Adjusting the density of BaTiO3 (P4mm) by pressure

The aim is to find the pressure at which the density of BaTiO3 (P4mm) reaches 6.353 g/cm³, within 0.020 g/cm³. This is determined by calculations with PBEsol in VASP 6.6.1. Runs can be carried out at 0, 2, 4 and 8 GPa only.

At 0 GPa, the starting point, the calculation returns 6.045 g/cm³. The present value is too low. As pressure raises the density, the appropriate next setting is 2 GPa. The calculation at this setting gives 6.136 g/cm³. Fitting a straight line to the two most recent runs gives an estimate of about 6.8 GPa. The nearest setting that can be used is 8 GPa, where the result is 6.366 g/cm³. The result matches the target within the tolerance, and the workflow stops after three runs.